The following runs, performed with PBEsol in VASP, seek the strain along [010] under uniaxial stress that brings the effective hole mass of PbTeO3 (P2_1/m) to 1.090 mₑ, with a tolerance of 0.010 mₑ. Calculations are available only at the following settings: -2, -1, 0, +1 and +2 %.

The first run, at +1 %, gives 1.234 mₑ. As the result exceeds the target and the direction of change is not yet known, a further run follows at 0 %, giving 1.179 mₑ. From the last two runs, a linear estimate puts the target at about -1.6 %. Of the settings available, -2 % lies closest, and there the result is 1.096 mₑ. With this result inside the tolerance, the search is complete after three runs.